Here the aim is to find, among 9 crystals that contain nitrogen, one with an effective electron mass of 1.498 mₑ, within 0.020 mₑ. The calculations use PBEsol+D3(BJ) in SIESTA and cover one candidate at a time. Before these calculations, the structures were relaxed with PBEsol. Earlier calculations give the band gap for every candidate. They are listed below.

```
candidate           band gap (eV)
AlGa6InN8 (Cm)                1.6
SrLi4N2 (I4_1/amd)            1.0
AlB2N3 (I-4m2)                3.0
Al2GaP2N (I-4m2)              0.3
AlGa5N6 (P3m1)                2.2
Mg2SiSnN4 (I-4)               2.2
ZnSiN2 (R-3m)                 2.4
NaN3 (R-3m)                   4.0
AlInB6N8 (Cm)                 1.9
```

The choice is guided by earlier results. For crystals that contain nitrogen, those with a larger band gap mostly show a larger effective electron mass. The first calculation is for AlInB6N8. Its effective electron mass is 0.584 mₑ. The result is too low. The next candidate is NaN3, with a larger band gap of 4.0 eV. It gives 1.504 mₑ. This crystal fits. Two runs were made in all.